15 crystals that contain germanium are candidates. Goal: minimum direct gap 0.8 eV within 0.1 eV. The minimum direct gap of each is computed in turn with PBEsol in VASP. Candidates, with mean atomic mass as already known:

| candidate | mean atomic mass (u) |
|---|---|
| TiGeO4 (I-4m2) | 30.7 |
| SrTiGeO5 (P2_1/c) | 36.0 |
| HfGe2N4 (P2_1/m) | 54.3 |
| ZrGeO4 (P2/c) | 38.0 |
| Si4GeSn (Imm2) | 50.6 |
| TiGe2SnO6 (P4mm) | 40.8 |
| ZrSi4GeO12 (C2) | 26.0 |
| ScNbSiGeO8 (I-4m2) | 30.5 |
| SiGe4 (R-3m) | 63.7 |
| In2CdGeO6 (R3) | 51.1 |
| ZrSiGe4N8 (R3m) | 37.3 |
| Hf4SiGeSn2O16 (P-4m2) | 54.5 |
| ZrGe2N4 (R3m) | 41.8 |
| Si4GeSn (I-4m2) | 50.6 |
| SiGe (P2_1/m) | 50.4 |

Among crystals that contain germanium, a higher mean atomic mass mostly goes with a smaller minimum direct gap, according to earlier results. The search uses this. ZrSiGe4N8 is calculated first: 1.8 eV. Above target. ZrGe2N4, whose mean atomic mass is higher at 41.8 u, gives 1.0 eV. Too high. Next is SiGe, with the higher mean atomic mass of 50.4 u, giving 0.5 eV. Outcome: no match. Expected mean atomic mass: 41.8 u to 50.4 u, based on results to date and the rule guiding the search. Untried candidates in this interval: none. Closest: ZrGe2N4, at 1.0 eV. Total: three runs.